The question addressed here is which of 10 films that contain germanium reaches a net spin moment per atom of 0.710 μB, allowing a deviation of 0.020 μB. Candidates were calculated singly with PBE in FLEUR. Before these calculations, all structures were relaxed with PBEsol.

For each candidate, the density of states near the Fermi level has already been calculated. These values are collected below.

```
candidate	crystal structure	film	DOS within 0.2 eV of the Fermi level (states/eV per atom)
MnRh2Ge(110)	Heusler	8.5 Å	0.6
Fe3Pt3Ge2(111)	–	8 Å, Pt at the surface	0.6
Fe3Os3Ge2(111)	–	8 Å, Os at the surface	1.1
MnAlGe(001)	–	12 Å, Al at the surface	0.5
MgMn2AlGe2(001)	–	12 Å, Mg at the surface	0.4
Fe3Ge(111)	Cu3Au type	8.3 Å	0.7
FeNi2SiGe2(110)	–	8 Å, Fe at the surface	0.6
Fe3Ni3Ge2(111)	–	8 Å, Ni at the surface	1.1
Mn2AlGaGe2(001)	–	12 Å, Ga at the surface	0.5
Mn2AlInGe2(001)	–	12 Å, In at the surface	0.5
```

In earlier results for films that contain germanium, crystals with a higher density of states near the Fermi level have mostly shown a larger net spin moment per atom. This observation is used to choose among the candidates.

The value obtained for MnRh2Ge(110), the starting candidate, is 1.074 μB. As the result exceeds the target, the search moves to a lower density of states near the Fermi level. The next candidate, MgMn2AlGe2(001) (0.4 states/eV per atom), yields 0.621 μB. As the result falls short of the target, the search moves to a higher density of states near the Fermi level. The next candidate, MnAlGe(001) (0.5 states/eV per atom), yields 0.706 μB. The result falls within the tolerance, so this crystal is the one that was looked for, and the search ends after three runs.